To identify a crystal with an ionisation energy of 4.84 eV (tolerance 0.10 eV) among 10 films with (100) faces, candidates were calculated sequentially with optB88-vdW in CP2K. Structures were taken from a prior relaxation with PBEsol.

Values of band gap for each candidate, from earlier calculations, are listed below.

| candidate | crystal structure | film | band gap (eV) |
|---|---|---|---|
| Hf3Se2O4(100) | – | 8 Å, Se at the surface | 0.9 |
| Sr2ZnAsP(100) | Cmc2_1 | 6.3 Å | 0.2 |
| CsScF4(100) | I-4m2 | 16.2 Å | 5.5 |
| Si2Ge(100) | C2/m | 5.8 Å, H-capped | 1.6 |
| Ga3SbAs2(100) | Imm2 | 8.2 Å | 0.9 |
| ZnCd4Se3S2(100) | Imm2 | 8.3 Å | 1.6 |
| Zn5TeSe2S2(100) | Imm2 | 4.0 Å | 1.8 |
| HfO2(100) | – | 8 Å, O at the surface | 4.1 |
| Al2InP3(100) | I-4m2 | 4.0 Å | 2.0 |
| In5SbP4(100) | I-4m2 | 4.3 Å | 1.0 |

Earlier results show that ionisation energies of films with (100) faces mostly rise with their band gaps. The choice of candidates follows this.

For Zn5TeSe2S2(100), the first candidate, the calculated ionisation energy is 5.32 eV. Too high. Moving to a smaller band gap, the next run is In5SbP4(100) (band gap 1.0 eV), with a result of 4.81 eV. With this result the target of 4.84 eV is met. This is the crystal sought.